## Finding the pressure at which ZrHfSiO6 (P2) reaches a set lattice parameter a

This search concerns ZrHfSiO6 (P2): which pressure gives a lattice parameter a of 5.6926 Å, within 0.0020 Å? Each run is a PBEsol calculation in VASP. Only the settings 0, 0.5, 1, 1.5 and 2 GPa are available, so the search is limited to these values.

We start at 0 GPa and get 5.6994 Å. The current value is too high. From physics, pressure usually shortens the lattice parameters. That points us to 0.5 GPa, and the run gives 5.6872 Å. The search stops here. The results for 0 GPa and 0.5 GPa, adjacent settings, enclose the target of 5.6926 Å, but neither is close enough. We record 0.5 GPa, with 5.6872 Å, as the closest, and estimate by linear interpolation that the target would be reached at about 0.28 GPa.